Among 14 films with (11-20) faces, one with an electron affinity of 2.3 eV (tolerance 0.1 eV) is wanted. Candidates are calculated singly with PBEsol in VASP. For each candidate, the band gap is already known from previous calculations:

```
candidate           crystal structure    film  band gap (eV)
PbS(11-20)                     P6_3mc   4.1 Å           1.54
In3As2P(11-20)                   P3m1   8.5 Å           0.98
GaIn4Sb3As2(11-20)                R3m   6.7 Å           0.19
Gd2O3(11-20)                    P-3m1   5.6 Å           1.68
AlGaIn2Sb4(11-20)                P3m1  11.2 Å           0.87
AlAs(11-20)                  wurtzite   4.0 Å           1.97
Hg2AsI(11-20)                     R3m   6.7 Å           1.57
ScCuS2(11-20)                    P3m1   7.4 Å           1.39
AlBAsN(11-20)                     R3m   4.9 Å           0.30
YAl2InN4(11-20)                   R3m   7.8 Å           0.81
La2ScAlO6(11-20)                  R-3   8.3 Å           3.59
AlCuTe2(11-20)                   P3m1   4.2 Å           1.76
BN(11-20)                    wurtzite  10.2 Å           3.96
Cd5Se2S3(11-20)                   R3m   6.3 Å           1.64
```

Previous results for films with (11-20) faces show band gap and electron affinity moving in opposite directions in most cases, with a larger band gap usually paired with a smaller electron affinity. This guides the selection. We start with Hg2AsI(11-20). Its electron affinity comes out as 3.9 eV. Since the value is too high, we choose La2ScAlO6(11-20), whose band gap is larger at 3.59 eV. The result is 2.3 eV. This crystal meets the target of 2.3 eV within tolerance, so the search stops.